The target is a density of 5.282 g/cm³ for TiNbV2Si4 (Pmmm), with a tolerance of 0.009 g/cm³. We vary the biaxial strain in the (010) plane and calculate each setting with PET-OMat-S in UPET 0.3.1. Only the settings -2, -1, 0, +1 and +2 % can be computed, and the search is restricted to these values.

At 0 %, the first calculation gives 5.191 g/cm³. The result so far is too low, and stretching a crystal usually lowers its density. On that basis the search continues with -2 %, which returns 5.285 g/cm³. This meets the target of 5.282 g/cm³ within the tolerance, so no further runs are needed. If we interpolate between the runs, the setting for exactly 5.282 g/cm³ comes out at about -1.94 %.